**Crystals that contain arsenic screened for a prescribed density**

Among 13 crystals that contain arsenic, the one with a density of 5.4 g/cm³, within 0.2 g/cm³, is sought. The density is calculated with PBE in the unnamed code for one candidate at a time.

The candidates are listed below together with their mean atomic mass, which is known beforehand.

```
candidate,mean atomic mass (u)
CsRb4Ca2As3 (I4/mmm),78.0
RbZn4As3 (P4/mmm),71.5
AgAuAs2O6 (C2/c),55.1
SbAs (C2/m),98.3
GaInSbAs (P3m1),95.3
PtAs2 (P-3m1),115.0
Al2In2AsP3 (Cm),56.4
BAsO4 (I-4),25.0
AlGa2AsN2 (P3m1),44.9
Cd3As2 (Pn-3m),97.4
BaRu2As2 (I4/mmm),97.9
Ga4In3Sb4As3 (R3m),95.4
AlIn7As2P6 (C2),72.9
```

In earlier results for crystals that contain arsenic, the density is mostly higher when the mean atomic mass is higher. The selection of candidates is based on this.

A first calculation is made for Al2In2AsP3, yielding 3.9 g/cm³.

A higher mean atomic mass is sought in the next candidate because the last result lies below the target. This leads to CsRb4Ca2As3, with 78.0 u, which gives 3.4 g/cm³.

The calculation of CsRb4Ca2As3 does not follow the rule of thumb, as the result moved away from the target. Other factors besides the mean atomic mass are thus involved, and the search continues. A higher mean atomic mass is sought in the next candidate because the last result lies below the target. This leads to PtAs2, with 115.0 u, which gives 10.1 g/cm³.

Drawing a straight line through the last two points, the target should sit near a mean atomic mass of 89.0 u. GaInSbAs is nearest among those left, with 95.3 u, and comes out at 5.3 g/cm³.

With this result inside the tolerance, the crystal is identified as the one sought, after four runs.